Calculations with PET-MAD-S 1.6+D3(BJ) in UPET are used to find out at which biaxial strain in the (0001) plane the density of ZrSeS (P3m1) equals 4.657 g/cm³, to within 0.010 g/cm³. Calculations are possible at 0, +1, +2 and +3 %. Settings in between these values are not covered.

Starting at +1 %, the calculation returns 4.581 g/cm³.

A result that is too low can be corrected with a known relation, namely that stretching a crystal usually lowers its density. Following it, the search continues at 0 %, which gives 4.651 g/cm³.

The search is complete after two runs, because this value is within the tolerance.